The density of Zr6AlSb (C2/m) as a function of biaxial strain in the (001) plane

At what biaxial strain in the (001) plane would the density of Zr6AlSb (C2/m) reach 6.588 g/cm³, within 0.008 g/cm³? Calculations with SevenNet-l3i5 in SevenNet 0.13.0 were used to find out. Only a fixed set of settings was available for the simulations: -2, -1, 0, +1 and +2 %.

The initial run was made at 0 % and gave 6.573 g/cm³. The value so far was too low. Since stretching a crystal usually lowers its density, the next run used −2 %, which gave 6.647 g/cm³. Since −2 % and 0 % bracketed the target, −1 % was tried next and gave 6.611 g/cm³. The target of 6.588 g/cm³ lay between the results for −1 % and 0 %, two neighbouring settings, but neither came within the tolerance. The closer of the two was 0 %, at 6.573 g/cm³. A straight line between the two results reached the target at about −0.4 %.

The table that follows records all the runs in the order they took place.

| strain (%) | density (g/cm³) |
|---|---|
| 0 | 6.573 |
| −2 | 6.647 |
| −1 | 6.611 |